# Lu (hcp): mean nearest-neighbour distance against thickness of a film with (0001) faces

This search varies the thickness of a film with (0001) faces for Lu (hcp). The target is a mean nearest-neighbour distance of 3.387 Å, give or take 0.002 Å. The calculations use PBE in GPAW 26.7.0. Calculations can be done for 5.5, 10.9, 16.4 and 21.9 Å and for no other setting.

A run at 10.9 Å comes first. It gives 3.369 Å.

Too low so far. To find the direction, we try 21.9 Å. The result is 3.388 Å. This falls within the tolerance of the target value, 3.387 Å. The search ends after two runs.